**Tuning the formation energy of Sc3In2N5 (Immm) through the share of Sc replaced by Y**

We now ask at which share of Sc replaced by Y the formation energy of Sc3In2N5 (Immm) reaches -0.910 eV/atom, to within 0.004 eV/atom, and we answer this with calculations using PBE in GPAW 26.7.0. Here the choice is limited: a run can be performed at 0, 33.3, 66.7 and 100 %, and at no other setting.

Our first run is made at 0 % and returns -0.981 eV/atom. A value that is too low at an end of the range tells us which way to go, since settings exist on one side only. The next step is 33.3 %, and this run gives -0.941 eV/atom. By a linear estimate from the last two runs, the target should lie at about 59 %. The run at 66.7 %, the nearest setting available, gives -0.918 eV/atom. The last step went in the right direction but not far enough, so we move further on, to 100 %. It gives -0.909 eV/atom. Since this is within the tolerance of the target, the search ends at this point. Between the runs, interpolation puts the point of exactly -0.910 eV/atom near 96.3 %.